Here the question is which of 11 crystals of space group I4/mmm that contain oxygen reaches a maximum zone-centre phonon frequency without LO shift of 671.97 cm⁻¹, within 20.00 cm⁻¹. The candidates are calculated with PBEsol in VASP, one at a time.

The following table shows the mean nearest-neighbour distance of the candidates, as found in earlier calculations.

| candidate | mean nearest-neighbour distance (Å) |
|---|---|
| SrO2 | 1.8497 |
| BaO2 | 1.8779 |
| Ca2HfO4 | 2.0717 |
| Sr4P2O | 2.6740 |
| CaO2 | 1.8053 |
| Sr3SeO2 | 2.5487 |
| Mg6CdO7 | 2.0860 |
| Sr4Sb2O | 2.8284 |
| Pb3SeO2 | 2.5284 |
| Li2Ta2PbO7 | 2.0378 |
| Mg2HgO3 | 2.1151 |

Since earlier results for crystals of space group I4/mmm that contain oxygen show that a larger mean nearest-neighbour distance mostly goes with a lower maximum zone-centre phonon frequency without LO shift, we can use the mean nearest-neighbour distance to guide the choice.

First we calculate Pb3SeO2 and obtain 265.15 cm⁻¹. Below the target: a smaller mean nearest-neighbour distance is needed, and Li2Ta2PbO7, at 2.0378 Å, gives 773.90 cm⁻¹. A straight line through the last two results puts the target at a mean nearest-neighbour distance of about 2.1361 Å. Of the remaining candidates, Mg2HgO3 comes nearest, with 2.1151 Å, and gives 536.75 cm⁻¹. Joining the last two results with a straight line points to a mean nearest-neighbour distance near 2.0710 Å. The closest remaining candidate is Ca2HfO4, at 2.0717 Å, which yields 671.07 cm⁻¹. With this result the search ends: this crystal is the one that was looked for.